In this example we search 9 films with (110) faces for an ionisation energy of 5.283 eV, allowing 0.100 eV, and we calculate the ionisation energy of one candidate at a time with PBE+D3 in SIESTA 5.4.2. All crystal structures had first been relaxed with PBEsol, and the calculations were then carried out on those structures. Before starting, we list the band gap of each candidate, which is known from earlier calculations.

```
candidate       crystal structure    film  band gap (eV)
Cs2InAgF6(110)              Fm-3m  12.7 Å           2.26
Rb2Se3(110)                Cmc2_1  18.7 Å           0.84
MgO(110)                rock salt  11.9 Å           2.19
CsSrCl3(110)                 Cmcm  12.4 Å           4.98
LuPO4(110)               I4_1/amd   7.2 Å           4.56
SiO2(110)                  rutile   5.9 Å           3.96
AlSb(110)             zinc blende  10.9 Å           0.49
MgZnO2(110)                P4/mmm   4.2 Å           1.55
ZnSnSb2(110)                I-42d   4.4 Å           0.58
```

For films with (110) faces, earlier results suggest that the band gap and the ionisation energy tend to rise together: a larger band gap mostly comes with a higher ionisation energy. This helps us choose among the candidates.

We start with MgO(110), whose ionisation energy comes out as 4.346 eV.

To raise the result, a candidate with a larger band gap is selected: SiO2(110) (3.96 eV), giving 8.138 eV.

A linear estimate from the last two results places the target near a band gap of 2.63 eV. Among those left, Cs2InAgF6(110) comes closest with 2.26 eV, and the calculation gives 5.789 eV.

So the search comes to an end without finding the crystal. If the guiding rule holds, its band gap ought to lie between 2.19 eV and 2.26 eV, and the results gathered so far agree with that, but no candidate we have not yet tried has a band gap in this range. The closest value we obtained was 5.789 eV, for Cs2InAgF6(110).